# Screening crystals that contain antimony by minimum direct gap

This search runs through 11 crystals that contain antimony one by one. It stops at a minimum direct gap of 0.51 eV, within 0.07 eV. All calculations use rev-vdW-DF2 in VASP.

The table below gives the known mean atomic mass of each candidate.

```
candidate     structure  mean atomic mass (u)
SnBi2Sb2Te7        P3m1                   139
Sb2O3              Pccn                    58
Ge2BiSbS5          P3m1                    71
NbSn2SbO6          Amm2                    55
PbBi2Sb2Te7        P3m1                   147
Ge2Sb4Te5Se3         Cm                   108
LiSbO2             P4mm                    40
SbAsO4           P2_1/m                    43
B3SbN2             P31m                    30
GeSb2Te4            R3m                   118
GeBi2Sb2Te7        P3m1                   136
```

Earlier results cover crystals that contain antimony. In these, the minimum direct gap is mostly smaller where the mean atomic mass is higher. The search uses this as a guide. PbBi2Sb2Te7 is calculated first. It gives 0.20 eV. Too low. GeBi2Sb2Te7, with a lower mean atomic mass of 136 u, comes next. It yields 0.25 eV. By a linear estimate, the target lies near a mean atomic mass of 79 u. The next candidate is Ge2BiSbS5 (71 u), the closest left. It gives 0.51 eV. This crystal meets the target of 0.51 eV. The search stops.